**Progress on finding the strain along [11-20] under uniaxial stress that gives HfSe2 (CdI2 type) the wanted band gap**

The question for this part of the work was at what strain along [11-20] under uniaxial stress the band gap of HfSe2 (CdI2 type) comes to 1.020 eV, within 0.002 eV. We answered it with HSE06@PBE calculations in GPAW. We took the crystal structures as relaxed earlier with PBE+D3(BJ). The calculations could only be carried out at -1.6, -0.8, 0, +0.8 and +1.6 %, so the answer has to be read from these settings.

We began at 0 % and obtained 1.016 eV.

Since the value was below the target and one run alone gave no indication of direction, we tried +0.8 % next and obtained 1.021 eV. The result matches the target of 1.020 eV within the tolerance, and with two runs made the search was finished.